The pressure required for InAlSb2 (P-4m2) to have a maximum zone-centre phonon frequency without LO shift of 319.8 cm⁻¹, within a tolerance of 2.0 cm⁻¹, is found through a series of PBEsol calculations in VASP. Calculations are available only at the settings 0, 2, 4 and 8 GPa.

A first calculation at 0 GPa yields 307.8 cm⁻¹. The value from the first run, made at the end of the available range, is too low. The search accordingly moves to the settings that remain on one side, beginning with 4 GPa, which gives 330.4 cm⁻¹.

Following a straight line through the two latest results leads to about 2.1 GPa. The nearest setting, 2 GPa, produces 319.7 cm⁻¹. With the result inside the tolerance, the search is complete after three runs.

The runs are summarized below in the sequence in which they were made.

```
pressure (GPa)  max. phonon at Γ, no LO shift (cm⁻¹)
0                                              307.8
4                                              330.4
2                                              319.7
```